### Crystals of three elements screened for a target maximum zone-centre phonon frequency without LO shift

From a set of 10 crystals of three elements, a crystal with a maximum zone-centre phonon frequency without LO shift of 704.6 cm⁻¹ (tolerance 20.0 cm⁻¹) is sought. The calculations are carried out with PBEsol+U in VASP 6.6.1, for one candidate at a time. The following table lists the volume per atom of the candidates, taken from previous calculations.

```
candidate         structure  volume per atom (Å³)
LaCuO2                 R-3m                 17.61
VCu3Te4               P-43m                 25.04
FeSbI                Pmn2_1                 21.52
CaMoN2             P6_3/mmc                 11.05
SrMoO3     cubic perovskite                 12.46
NbFeSb         half-Heusler                 16.84
VCu3Se4               P-43m                 21.47
CuAgSe                 Cmcm                 19.15
FePI                 Pmn2_1                 17.49
CaMoO3     cubic perovskite                 12.06
```

Among crystals of three elements, earlier results indicate that a larger volume per atom mostly goes with a lower maximum zone-centre phonon frequency without LO shift. The choice of candidates follows this trend.

The first candidate is FeSbI, whose maximum zone-centre phonon frequency without LO shift comes out as 266.4 cm⁻¹.

This lies below the target. With its smaller volume per atom of 12.06 Å³, CaMoO3 is calculated next and gives 702.4 cm⁻¹.

The result is within the tolerance, and the search ends with this crystal.